Goal: find, among 10 crystals of space group I4_1/a, a crystal with a maximum zone-centre phonon frequency without LO shift of 775 cm⁻¹, within 20 cm⁻¹. We run PET-OMAD-S in UPET on one candidate at a time.

What we do know up front is the mean atomic mass of every candidate:

| candidate | mean atomic mass (u) |
|---|---|
| NiAu2O4 | 74 |
| WPbS4 | 87 |
| WAsSe4 | 96 |
| YTaO4 | 56 |
| LaAsO4 | 46 |
| SrWS4 | 67 |
| SrWO4 | 56 |
| SrWSe4 | 98 |
| KTcO4 | 33 |
| ZrHfO4 | 56 |

Here's a helpful pattern: among crystals of space group I4_1/a, the mean atomic mass and the maximum zone-centre phonon frequency without LO shift tend to move in opposite directions. A higher mean atomic mass mostly means a lower maximum zone-centre phonon frequency without LO shift.

Our first calculation is for KTcO4, and it gives 923 cm⁻¹. The value being too high, the search turns to YTaO4, which has a higher mean atomic mass (56 u). Its calculated value is 792 cm⁻¹. This one meets the target of 775 cm⁻¹ within the tolerance, which makes it the crystal we were after.